## Finding the biaxial strain in the (111) plane at which BP (zinc blende) reaches a target minimum direct gap

Goal: find the biaxial strain in the (111) plane that gives BP (zinc blende) a minimum direct gap of 3.4 eV, to within 0.1 eV. Method: r2SCAN in Quantum ESPRESSO. The structures used here come from an earlier relaxation with PBEsol. Runs are possible only at -4.5, -3, -1.5 and 0 %.

The search begins at 0 %, where the value is 3.6 eV. The first run used the setting at one end of the range, and its value came out too high. Only settings on one side remain, so -3 % is next. It gives 3.1 eV. A straight line through the last two runs reaches the target at about -1.2 %. The nearest available setting is -1.5 %. It gives 3.4 eV. The tolerance is met, and no further run is needed.

Table of runs, in the order made:

| strain (%) | minimum direct gap (eV) |
|---|---|
| 0 | 3.6 |
| -3 | 3.1 |
| -1.5 | 3.4 |